Adjusting the volume per atom of CdTe (zinc blende) by share of Cd replaced by Hg

The aim is to find the share of Cd replaced by Hg at which the volume per atom of CdTe (zinc blende) reaches 33.698 Å³, within 0.010 Å³. This is determined by calculations with Stillinger-Weber in LAMMPS 22 Jul 2025. Runs can be carried out at 0, 25, 50, 75 and 100 % only.

At 25 %, the starting point, the calculation returns 33.910 Å³. The result lies above the target. To establish which way the value moves, a further run is made at 50 %. It yields 33.840 Å³. Since the previous step moved toward the target without reaching it, the setting is advanced to 75 %, where the result is 33.768 Å³. A linear estimate based on the last two results places the target near 99 %. The run is made at the closest available setting, 100 %, and yields 33.699 Å³. This result is within the tolerance, and the search ends after four runs.